For HfTiO4 (Pmmm), we look for the strain along [010] under uniaxial stress that gives an effective hole mass of 2.07 mₑ within 0.01 mₑ, using PBE calculations in SIESTA. We take the crystal structures as relaxed with r2SCAN and do not relax them again. The setup permits runs at -1.5, -0.75, 0, +0.75 and +1.5 %. No intermediate or further settings enter the calculation.

We start at 0 % and obtain 2.14 mₑ.

Too high. A single run gives no direction, so we add a run at +0.75 %, which yields 2.23 mₑ.

A linear estimate from the last two runs places the target near -0.58 %. We run at -0.75 %, the closest setting available, and obtain 2.07 mₑ.

This is close enough to the target of 2.07 mₑ, and the protocol ends after three runs.